Screening of crystals of two elements by maximum atomic spin moment

Among 11 crystals of two elements, the one with a maximum atomic spin moment of 1.847 μB, within 0.080 μB, was sought. The maximum atomic spin moment was calculated for one candidate at a time with LDA in GPAW 26.7.0. Prior to these calculations, the structures were relaxed with PBEsol. The density of states near the Fermi level of each candidate, as known from earlier calculations, is listed in the following table.

```
candidate	structure	DOS within 0.2 eV of the Fermi level (states/eV per atom)
CoRu	R-3m	1.39
LaCo5	P6/mmm	1.70
NiAg	P4/mmm	1.50
MnNi5	Cmmm	1.36
TaFe2	cubic Laves	1.35
Co5Ir	C2/m	1.49
GaRu3	Fm-3m	1.11
Fe2Pb	P6_3/mmc	1.11
Fe2Ge	P6_3/mmc	1.04
Co5Ru3	P3m1	1.05
Fe3Co	P4/mmm	0.73
```

Earlier results for crystals of two elements show that those with a higher density of states near the Fermi level mostly have a smaller maximum atomic spin moment. This relation was used to guide the choice of candidates.

1. For Fe2Ge, the first candidate, the calculation gave 2.099 μB.
2. Too high a result led to the choice of a crystal with a higher density of states near the Fermi level, namely GaRu3 (1.11 states/eV per atom), which yielded 0.696 μB.
3. According to a linear estimate, a density of states near the Fermi level of about 1.05 states/eV per atom is required. The nearest candidate left is Co5Ru3, at 1.05 states/eV per atom, which gave 1.583 μB.

A density of states near the Fermi level between 1.04 states/eV per atom and 1.05 states/eV per atom was indicated for the wanted crystal by the results obtained so far and by the rule that guided the search. No remaining candidate has a density of states near the Fermi level within that range, and the search was concluded with no crystal found after three runs. The closest value among the crystals examined was 2.099 μB, for Fe2Ge.